Screening films that contain indium by surface energy

Which of 14 films that contain indium has a surface energy of 0.82 J/m², within 0.03 J/m²? To find out, I calculated the surface energy with SevenNet-0 in SevenNet for one candidate after another.

Each candidate's mean nearest-neighbour distance is known from earlier calculations and is given in the following table.

| candidate | crystal structure | film | mean nearest-neighbour distance (Å) |
|---|---|---|---|
| Al2Ga2InAs2P3(010) | Cm | 8.0 Å | 2.3876 |
| GaInN2(10-10) | R-3m | 5.5 Å | 1.9641 |
| Al2Ga2InSb5(11-20) | R3m | 4.5 Å | 2.6610 |
| InSb(110) | zinc blende | 11.7 Å | 2.8439 |
| In4CdSb4S(11-20) | R3m | 6.8 Å | 2.7358 |
| In2AsN(11-20) | R3m | 3.9 Å | 2.2446 |
| TaInO4(001) | P2/c | 10.3 Å | 1.9555 |
| AlIn2SbAs2(010) | Imm2 | 8.6 Å | 2.6087 |
| In5AsP2N2(100) | I-4m2 | 5.9 Å | 2.3318 |
| In3Sb2P(010) | Imm2 | 6.7 Å | 2.6753 |
| YSc2In2N5(010) | Immm | 9.3 Å | 2.2703 |
| ScAlInN3(11-20) | P3m1 | 9.4 Å | 2.0107 |
| In2SbAs(11-20) | R3m | 11.1 Å | 2.7153 |
| In4CuAg(100) | I422 | 13.5 Å | 2.8205 |

Earlier results show that, among films that contain indium, a larger mean nearest-neighbour distance mostly goes with a lower surface energy. This guided which candidate I tried next.

For the first candidate, InSb(110), I obtained 0.32 J/m². The value lies below the target, so I went on to Al2Ga2InAs2P3(010), whose mean nearest-neighbour distance is smaller (2.3876 Å). It gave 0.61 J/m². Following a straight line through the last two results leads to a mean nearest-neighbour distance of about 2.0572 Å. I ran ScAlInN3(11-20), the nearest remaining candidate at 2.0107 Å, and obtained 1.34 J/m². A straight line through the last two results puts the target at a mean nearest-neighbour distance of about 2.2792 Å. Of the candidates left, YSc2In2N5(010) comes nearest with 2.2703 Å, and it gave 0.84 J/m². With this result within the tolerance, the search is over after four runs, and this is the crystal I was after.